Finding the biaxial strain in the (001) plane at which Ge4Se3S (Pm) has a given band gap

Exercise: at which biaxial strain in the (001) plane does the band gap of Ge4Se3S (Pm) reach 0.999 eV, within 0.020 eV? We answer this with calculations using rev-vdW-DF2 in Quantum ESPRESSO. The allowed settings are -1, 0, +1 and +2 %. We cannot run a calculation at any other setting.

The first setting is 0 %. The value there is 0.799 eV. Too low. With one point we cannot tell which way to move. So we try +2 %. The result is 1.036 eV. The target falls between the values at 0 % and +2 %. The next setting, +1 %, lies between them. It gives 0.989 eV. That is within the tolerance, and no further run is needed.